Question: at which pressure does the volume per atom of AlAgS2 (I-42d) reach 20.34 Å³, within 0.04 Å³? We answer this with r2SCAN calculations in VASP. Runs are only possible at 0, 1, 2 and 3 GPa.

Starting point: 0 GPa. This gives 21.17 Å³. The search stands at a value that is too high. It is known that pressure lowers the volume per atom. Following that, the next setting is 1 GPa. It gives 20.88 Å³.

Drawing a straight line through the last two results gives about 2.9 GPa. The next run is at 3 GPa, the nearest option. The result is 20.36 Å³. That is close enough to 20.34 Å³. We stop after three runs.